Our task is to locate the strain along [100] under uniaxial stress that brings the density of Ta2W2CN (P2/m) to 16.304 g/cm³, within 0.006 g/cm³, by means of PBEsol calculations in VASP. Runs may be carried out at -1.5, -0.75, 0, +0.75 and +1.5 %, and at no other settings.

The calculation at 0 %, our starting point, gives 16.337 g/cm³.
We know from physics that stretching a crystal usually lowers its density. With the present value too high, the appropriate next setting is +0.75 %, and the calculation there gives 16.308 g/cm³.
This agrees with the target within the tolerance, and the search concludes.